### Tuning the maximum zone-centre phonon frequency without LO shift of BN (single layer) by biaxial strain in its plane

At what biaxial strain in its plane does the maximum zone-centre phonon frequency without LO shift of BN (single layer) equal 1350 cm⁻¹ to within 6 cm⁻¹? This is determined by PBE calculations in CP2K. Only the settings 0, +0.75, +1.5 and +2.25 % can be computed.

The first run, at +0.75 %, gives 1306 cm⁻¹.

Result below target, direction unknown. Second run at 0 %: 1346 cm⁻¹.

The deviation from 1350 cm⁻¹ is within the tolerance. The search is complete after two runs.